## Which of the crystals of space group P2 comes closest to the target formation energy

Our aim was to identify, among 13 crystals of space group P2, a crystal with a formation energy of -1.6289 eV/atom to within 0.1000 eV/atom. Each candidate's formation energy was calculated in turn with PBEsol in GPAW. For each of the candidates, the volume per atom is available from previous calculations, as shown below.

```
candidate   volume per atom (Å³)
HfTiMo2Si8                 14.05
MgHfTa2O8                  11.56
GeSn                       22.57
MgZrTa2O8                  11.57
SiGeSnO6                   17.42
MgTiTa2O8                  10.97
Lu2TaNbO8                  11.68
AlCuMo2O8                  10.22
Hf2Ti2CN                   14.27
MgZnMo2O8                  10.81
Sr2Al5Ga3                  21.37
Y2TaNbO8                   11.99
AuW2SbO8                   13.26
```

Earlier results for crystals of space group P2 show that those with a larger volume per atom mostly also have a higher formation energy, and this was used to guide the choice of candidates.

For MgTiTa2O8, the first candidate, the formation energy turned out to be -2.9460 eV/atom. Since the value lay below the target, the next candidate was Hf2Ti2CN, which has a larger volume per atom of 14.27 Å³, and its calculation returned -0.9915 eV/atom. A straight line through the last two results puts the target at a volume per atom of about 13.19 Å³. Of the remaining candidates, AuW2SbO8 comes nearest with 13.26 Å³, and it gave -1.6027 eV/atom. With this result the sought crystal had been found, and no further candidates were examined.